To find which of 10 crystals that contain scandium has a longitudinal speed of sound of 7.779 km/s within 0.100 km/s, I calculated the longitudinal speed of sound for one candidate at a time with MACE-MPA-0 in MACE. The volume per atom of every candidate is available from previous calculations, listed below.

\begin{tabular}{lrr}
\hline
candidate & structure & volume per atom (Å³) \\
\hline
ScTlTeSe & R3m & 29.4 \\
ScRhSe & half-Heusler & 19.0 \\
MgScGaO4 & Imma & 11.5 \\
Sc4Pd3PtSb4 & P-43m & 21.5 \\
Sc3Ta3Al2N2 & Amm2 & 15.8 \\
LaSc2TiO6 & R3 & 12.7 \\
LuSc2N3 & Immm & 12.2 \\
YScInN3 & P3m1 & 13.1 \\
Sc2Ti2S7 & C2/m & 24.0 \\
ScAl2GaO6 & R3 & 9.8 \\
\hline
\end{tabular}

For crystals that contain scandium, previous results suggest that the volume per atom and the longitudinal speed of sound tend to move in opposite directions. So a candidate with a larger volume per atom is likely to have a lower longitudinal speed of sound.

For YScInN3, the first one tried, the longitudinal speed of sound is 6.867 km/s. The result is below the target, so I moved to a crystal with a smaller volume per atom, namely ScAl2GaO6 (9.8 Å³). That gives 8.597 km/s. The linear estimate through the last two runs is a volume per atom near 11.4 Å³. The best match left is MgScGaO4, with 11.5 Å³, giving 7.741 km/s. So this crystal is the one, found after three runs.